Which of these 14 cadmium-doped crystals reaches a change in volume per atom of -1.1 % (within 0.1 %)? We check one candidate after another with PBEsol calculations in Quantum ESPRESSO.

The table below lists the distance to the site's neighbours for each candidate, as found in earlier calculations.

| candidate | crystal structure | defect | mean distance to neighbours (Å) |
|---|---|---|---|
| AgHF2 | R-3m | Cd-doped, cell of 32 atoms | 2.26 |
| Ag | P6_3/mmc | Cd-doped, cell of 36 atoms | 2.88 |
| InPt3 | Cu3Au type | Cd-doped, cell of 32 atoms | 2.82 |
| BP | zinc blende | Cd-doped, cell of 54 atoms | 2.30 |
| Ti2Zn | I4/mmm | Cd-doped, cell of 27 atoms | 2.86 |
| Na2TaO3 | C2/m | Cd-doped, cell of 36 atoms | 2.47 |
| LiZnN | half-Heusler | Cd-doped, cell of 48 atoms | 2.28 |
| TlPF6 | R-3m | Cd-doped, −1% biaxial strain in the (0001) plane, cell of 32 atoms | 3.03 |
| AlF3 | R-3c | Cd-doped, cell of 32 atoms | 2.09 |
| LaMgNi4 | F-43m | Cd-doped, cell of 24 atoms | 2.96 |
| ScInCu2O4 | P2/m | Cd-doped, cell of 32 atoms | 2.29 |
| ScAlGa2N4 | P-42m | Cd-doped, cell of 32 atoms | 2.20 |
| CuAu3 | P4/mmm | Cd-doped, cell of 32 atoms | 2.80 |
| ScAlN2 | P-3m1 | Cd-doped, cell of 48 atoms | 2.24 |

Among cadmium-doped crystals, a larger distance to the site's neighbours has mostly gone together with a smaller change in volume per atom in earlier results, which helps guide the choice here.

We start with Cd-doped LaMgNi4, which gives 0.5 %.

The result is above the target, so we move to a larger distance to the site's neighbours and try Cd-doped TlPF6, at 3.03 Å. It gives -1.1 %.

This crystal meets the target of -1.1 % within the tolerance, and the search ends.